Question: which of 8 crystals of four elements has a minimum direct gap of 3.22 eV, within 0.09 eV? The minimum direct gap is calculated one candidate at a time with LDA in VASP. The candidates and their volumes per atom, as found in earlier calculations, are as follows.

| candidate | structure | volume per atom (Å³) |
|---|---|---|
| ScVPb2O6 | Amm2 | 12.93 |
| Al3Ga3As5P | P3m1 | 21.88 |
| B3SbAsP | P3m1 | 14.10 |
| Ba4Zr3HfO12 | Im-3m | 14.31 |
| KLaHf2O6 | P4/mmm | 13.27 |
| Lu2AlGaO6 | P-6m2 | 11.31 |
| ZnCdSb3I | Cc | 29.51 |
| Sc2TiGeO6 | R3 | 11.39 |

The choice of candidates follows a trend seen earlier for crystals of four elements. Those with a larger volume per atom mostly have a smaller minimum direct gap.

Starting with Al3Ga3As5P: 1.03 eV. Too low, so a crystal with a smaller volume per atom is next: Sc2TiGeO6 (volume per atom 11.39 Å³). It gives 1.68 eV. To bring the value up, Lu2AlGaO6 is chosen for its smaller volume per atom (11.31 Å³). Result: 3.21 eV. This crystal matches the target within the tolerance, which ends the search after three runs.